This section searches 8 sheets that contain hafnium for an ionisation energy of 6.13 eV, with a tolerance of 0.08 eV. The ionisation energy of each candidate is computed in turn with SIESTA at the optB88-vdW level. The following table gives the band gap of every candidate. These values come from earlier calculations.

```
candidate  band gap (eV)
ZrHfO4              4.35
ZrHfSe2S2           0.76
HfSe2               0.74
HfBrN               2.09
ZrHfP2ICl           1.16
HfS2                1.24
ZrHfS4              1.11
Zr2HfSnO8           2.35
```

Earlier results for sheets that contain hafnium show that those with a larger band gap mostly have a higher ionisation energy. This was used to guide the choice.

The first candidate is ZrHfS4, with an ionisation energy of 6.47 eV.

Because the result is too high, HfSe2 is calculated next, as its band gap of 0.74 eV is smaller. It gives 5.85 eV.

A straight line through the last two results puts the target at a band gap of about 0.91 eV. Of the candidates left, ZrHfSe2S2 comes nearest, with 0.76 eV, and it gives 6.06 eV.

With this result the search is complete: this crystal is the one required.